A change in volume per atom of 2.1 %, within 0.1 %, is sought among 12 point defects in crystals that contain cadmium. For this purpose, the candidates are calculated individually with the unnamed code at the r2SCAN level.

For each candidate, the distance to the site's neighbours has been obtained in earlier calculations. These values are collected in the table below.

```
candidate    crystal structure                                                              defect  mean distance to neighbours (Å)
Cd2AgCCl                  P4mm                                           N-doped, cell of 40 atoms                            2.287
Cd2Sn2AsP3                  C2                                          Al-doped, cell of 32 atoms                            2.419
MgCdSn2O6                   R3                                           V-doped, cell of 40 atoms                            1.973
CdO                  rock salt                                          Ga-doped, cell of 32 atoms                            2.073
Zn4CdTe4Se                Imm2                                          Sb-doped, cell of 50 atoms                            2.978
Cd3Hg2Se2S3                R3m                                           I-doped, cell of 40 atoms                            2.992
CdSiP2                   I-42d                                          Mo-doped, cell of 40 atoms                            2.365
MgCd2Hg2Te5              I-4m2                                          Bi-doped, cell of 30 atoms                            2.829
Cd5HgSe5S                   R3                                           P-doped, cell of 48 atoms                            2.497
Cd2SO                     Cmmm  N-doped, +0.5% biaxial strain in the (110) plane, cell of 32 atoms                            2.347
MgZnCd2TeS3                 Pm                                          Tl-doped, cell of 32 atoms                            2.817
Cd5Te2SeS2                 R3m                                          Br-doped, cell of 30 atoms                            2.925
```

Among point defects in crystals that contain cadmium, earlier results indicate that the change in volume per atom is mostly larger where the distance to the site's neighbours is larger. This trend was used in selecting candidates.

A first calculation is performed for P-doped Cd5HgSe5S and yields a change in volume per atom of -0.6 %.

This result is too low, so a crystal with a larger distance to the site's neighbours is taken next: I-doped Cd3Hg2Se2S3, with a distance to the site's neighbours of 2.992 Å. It gives 2.8 %.

A linear estimate from the two most recent results points to a distance to the site's neighbours of about 2.890 Å. The nearest remaining candidate is Br-doped Cd5Te2SeS2, with 2.925 Å, for which 0.6 % is obtained.

A straight line through the last two results places the target at a distance to the site's neighbours of about 2.971 Å. Of the remaining candidates, Sb-doped Zn4CdTe4Se (2.978 Å) comes closest and gives 0.9 %.

A distance to the site's neighbours between 2.978 Å and 2.992 Å is indicated by the search rule together with the results obtained so far. Since no untried candidate has a distance to the site's neighbours within these bounds, no further calculations were carried out. The closest result, 2.8 %, was obtained for I-doped Cd3Hg2Se2S3.